This part looks for a crystal among 10 crystals that contain yttrium whose density is 5.54 g/cm³, with a tolerance of 0.10 g/cm³. Candidates are calculated one after the other with PET-OMAD-S, using UPET. Before the search starts, the mean atomic mass of each candidate is known. The values are given below.

| candidate | structure | mean atomic mass (u) |
|---|---|---|
| YScGaAu | F-43m | 100.14 |
| YAlIn2N4 | P2/m | 50.19 |
| YIn | CsCl type | 101.86 |
| LaYAl2O6 | R32 | 37.78 |
| YHO2 | Pmn2_1 | 30.48 |
| YSc2AlN4 | P1 | 32.73 |
| YPb3 | Cu3Au type | 177.63 |
| YGa2In3N6 | Amm2 | 54.74 |
| Y3Al3In2N8 | Cm | 43.09 |
| Y2AsP | P4/mmm | 70.93 |

Earlier results for crystals that contain yttrium show that those with a higher mean atomic mass mostly also have a higher density. This was used to guide the choice of candidates. The first candidate is Y3Al3In2N8, and its density comes out as 6.12 g/cm³. The value is too high. The next choice is therefore YHO2, which has a lower mean atomic mass of 30.48 u, and its result is 4.50 g/cm³. The last two results give a straight line. The target lies at a mean atomic mass of about 38.58 u. Of the candidates left, LaYAl2O6 is closest (37.78 u). It gives 5.93 g/cm³. The result lies above the target, so YSc2AlN4 is tried next, as its mean atomic mass is lower (32.73 u). It gives 4.78 g/cm³. At this point the search has to end. The results so far, read together with the rule we followed, point to a mean atomic mass somewhere between 32.73 u and 37.78 u, but there is no candidate left to try in that interval. Of the four runs, the one for LaYAl2O6 came nearest, giving 5.93 g/cm³.